One candidate at a time, the volume per atom of 12 crystals of four elements is calculated with SevenNet-0 in SevenNet until one lies within 0.7 Å³ of 17.4 Å³. The table below lists the mean atomic mass, already known, for each candidate.

```
candidate,structure,mean atomic mass (u)
Y2BrClO2,P4mm,54.19
LiTi2BiO6,Pmm2,40.76
CdHg3Te2S2,Cmm2,129.19
TaVSi2P2,P4mm,58.34
Zn4TeSe2S,I-42m,72.39
Sc2Al2SnC2,R3m,40.94
PdPtSbI,P3m1,137.54
MgTiB2O6,R-3,18.98
V4CoNiPt2,Pm,88.94
GaIn2Sb2As,P3m1,102.97
Al3GaCd2S8,C2,45.14
Ba2ScBiO6,P4/mmm,62.46
```

In earlier results for crystals of four elements, the volume per atom is mostly larger where the mean atomic mass is higher. This is used to choose the next candidate. A first calculation, for Al3GaCd2S8, yields a volume per atom of 23.4 Å³. With the result too high, MgTiB2O6 is chosen for its lower mean atomic mass of 18.98 u. It yields 9.4 Å³. The last two results, joined by a straight line, point to a mean atomic mass near 33.93 u. Next is LiTi2BiO6, whose mean atomic mass of 40.76 u is closest, and it gives 13.7 Å³. With the result too low, Sc2Al2SnC2 is chosen for its higher mean atomic mass of 40.94 u. It yields 17.4 Å³. Here the search stops, since this crystal meets the target within the tolerance.